The question was which strain along [010] under uniaxial stress brings the volume per atom of Co3NiSi8 (Cmmm) to 12.639 Å³, give or take 0.007 Å³. I answered it with r2SCAN runs in the unnamed code. Keep in mind that the settings are limited to -2, -1, 0, +1 and +2 %.

I started at -2 %. That gave 12.506 Å³. So far the value is too low. Since stretching a crystal usually gives it more volume, the next setting should be -1 %. It gives 12.540 Å³. A linear estimate from the last two runs puts the target near +1.9 %. I used +2 %, the closest setting available. The result was 12.638 Å³. This lies within the tolerance of the target. The search took three runs.